For NbP (NiAs type), we look for the share of P replaced by O that brings the lattice parameter c to 6.6551 Å, within 0.0060 Å. Each setting is calculated with PBEsol, using VASP 6.6.1. Possible runs are restricted to the settings 0, 5.56, 12.5 and 25 %.

We start at 5.56 % and obtain 6.6860 Å. That is higher than wanted, but from one run the direction is unclear. A run at 25 % gives 6.5670 Å.

The linear estimate from the last two runs is about 10.6 %. The nearest setting that can be used is 12.5 %. It gives 6.6582 Å. The result falls within the tolerance. No further runs are needed.